**Which biaxial strain in the (100) plane gives WSnO4 (Pnna) the band gap I want**

To find the biaxial strain in the (100) plane at which the band gap of WSnO4 (Pnna) comes to 0.907 eV, give or take 0.007 eV, I did a series of PBEsol runs in VASP. The only settings available for runs are -1, 0, +1 and +2 %.

I began with −1 % and got 0.812 eV.

Since the starting setting was already an extreme one and the result was too low, I could only move in one direction. The next run, with +1 %, gives 0.903 eV.

That is within the tolerance, so the search ends here.